**Finding the biaxial strain in the (0001) plane that gives NbMo2Se3S3 (P3m1) a target density**

The aim is to find the biaxial strain in the (0001) plane at which NbMo2Se3S3 (P3m1) has a density of 5.807 g/cm³, to within 0.010 g/cm³. Calculations use r2SCAN+D3(BJ) in VASP 6.6.1. Only the settings 0, +0.75, +1.5 and +2.25 % can be used.

We start at 0 %. The result is 5.873 g/cm³.
The current result is too high. It is known that stretching a crystal usually lowers its density. This points to +1.5 %, which gives 5.737 g/cm³.
A straight line through the last two runs reaches the target at about +0.73 %. The nearest available setting is +0.75 %. It gives 5.804 g/cm³.
The target is met within the tolerance, and the search is complete.